Finding the biaxial strain in the (0001) plane that gives MnNi (R-3m) a chosen density of states near the Fermi level

This page records a search for the biaxial strain in the (0001) plane at which the density of states near the Fermi level of MnNi (R-3m) comes to 1.55 states/eV per atom, with a tolerance of 0.01 states/eV per atom. All runs use LDA in GPAW. Any answer must be taken from the settings that can actually be run, which are -3, -1.5, 0, +1.5 and +3 %.

Starting at 0 %, the result is 1.58 states/eV per atom. Too high, then, and with one run there is no telling which direction helps. A run at -3 % follows and yields 1.53 states/eV per atom. On a straight line through the two most recent points, the target would be met at about -1.8 %. The closest available setting, -1.5 %, gives 1.55 states/eV per atom. The result lies within the tolerance, which ends the search after three runs.